## Search over pressure for a chosen lattice parameter c of CoRh (R-3m)

For CoRh (R-3m), the pressure giving a lattice parameter c of 12.6705 Å, to within 0.0050 Å, was sought through a series of calculations with MACE-MPA-0 in MACE. Only the settings 0, 1.5, 3 and 4.5 GPa were open to calculation.

The search began at 0 GPa, where the calculation gave 12.7335 Å.

It was known that pressure usually shortens the lattice parameters. As the value was too high, 3 GPa was chosen next, and it gave 12.6689 Å.

With this value inside the tolerance, the search was complete after two runs.

Interpolated between the runs, 12.6705 Å itself would have been obtained at about 2.93 GPa.